# Search among crystals that contain lanthanum for a set shortest interatomic distance

Among 11 crystals that contain lanthanum, we look for a shortest interatomic distance of 3.051 Å within 0.050 Å, calculating one candidate after another with PBEsol in the unnamed code. For every candidate, the mean atomic mass is known beforehand and given below.

```
candidate  structure  mean atomic mass (u)
La3Se4         I-43d                   105
LaAgSO        P4/nmm                    74
LaNbO4        I4_1/a                    49
LaTeCl        P4/nmm                   101
LaAl2Ag3        Cmmm                    86
LaWN3           P4mm                    73
LaWN3           R-3c                    73
LaWN3           Amm2                    73
La2O3          P-3m1                    65
LaN           P4/nmm                    76
LaCuSeO       P4/nmm                    74
```

The choice is guided by earlier results for crystals that contain lanthanum: where the mean atomic mass is higher, the shortest interatomic distance is mostly larger as well.

First, LaN: the result is 2.558 Å. Too low. The next choice is LaTeCl, whose mean atomic mass of 101 u is higher, and its result is 2.980 Å. A linear estimate from the last two results gives a mean atomic mass of about 105 u. The closest remaining candidate is La3Se4, at 105 u, which yields 3.036 Å. With 3.036 Å, La3Se4 reaches the target of 3.051 Å after three runs.